## Search over biaxial strain in the (001) plane for a chosen density of AlRu (CsCl type)

Which biaxial strain in the (001) plane brings the density of AlRu (CsCl type) to 8.01 g/cm³, give or take 0.02 g/cm³? The answer comes from PBE calculations in CP2K 2026.2. At present, the runs are limited to -2.4, -1.2, 0, +1.2 and +2.4 %.

At 0 %, the starting run gives 7.80 g/cm³.

The value so far is too low. Since stretching a crystal usually lowers its density, the next run uses −2.4 %, which gives 8.01 g/cm³. Since this lies within the tolerance of the target, no further runs are needed.